For PtS (P4_2/mmc), we are looking for the pressure that gives a minimum direct gap of 0.60 eV within 0.01 eV. Each run is a PBEsol calculation in Quantum ESPRESSO. The available settings are 0, 2.5, 5, 7.5 and 10 GPa, and nothing in between can be run.

Starting from 7.5 GPa, we get 0.63 eV.

Since the value is too high and one run can't show the direction, we checked 5 GPa as well, which gives 0.60 eV.

With that inside the tolerance, we can stop. The search used two runs altogether.